Which of 11 mercury-doped crystals has a change in volume per atom of 1.689 %, within 0.200 %? To find out, we calculate the change in volume per atom for one candidate after another with r2SCAN in VASP. For each candidate, the distance to the site's neighbours is known from earlier work, and the table below summarises it.

| candidate | crystal structure | defect | mean distance to neighbours (Å) |
|---|---|---|---|
| CdTe | zinc blende | Hg-doped, cell of 32 atoms | 2.8503 |
| LaIn5Rh | P4/mmm | Hg-doped, cell of 28 atoms | 3.3236 |
| AlSb | Pa-3 | Hg-doped, cell of 32 atoms | 2.8325 |
| Al2Ga3InN6 | P3m1 | Hg-doped, cell of 48 atoms | 2.2122 |
| Ga2Au | antifluorite | Hg-doped, cell of 24 atoms | 2.7758 |
| ZnTe | P6_422 | Hg-doped, cell of 24 atoms | 2.8439 |
| Li3AlH6 | R-3 | Hg-doped, cell of 40 atoms | 1.9170 |
| AuPd | R-3m | Hg-doped, cell of 32 atoms | 2.8624 |
| CaTaAlO5 | C2/c | Hg-doped, cell of 32 atoms | 2.1398 |
| CdAg2SnSeS3 | Cm | Hg-doped, cell of 32 atoms | 2.6183 |
| Nb3In | Pm-3n | Hg-doped, cell of 32 atoms | 2.9710 |

Since earlier results for mercury-doped crystals show that those with a larger distance to the site's neighbours mostly have a smaller change in volume per atom, we let the distance to the site's neighbours guide which candidate comes next.

The search begins with Hg-doped Li3AlH6, at 3.795 %.

Because the result is too high, we choose Hg-doped CdAg2SnSeS3 next, whose distance to the site's neighbours of 2.6183 Å is larger. Its value is 1.466 %.

Below target. A candidate with a smaller distance to the site's neighbours is taken: Hg-doped Al2Ga3InN6, distance to the site's neighbours = 2.2122 Å, giving 1.604 %.

This crystal meets the tolerance, and the search closes after three runs.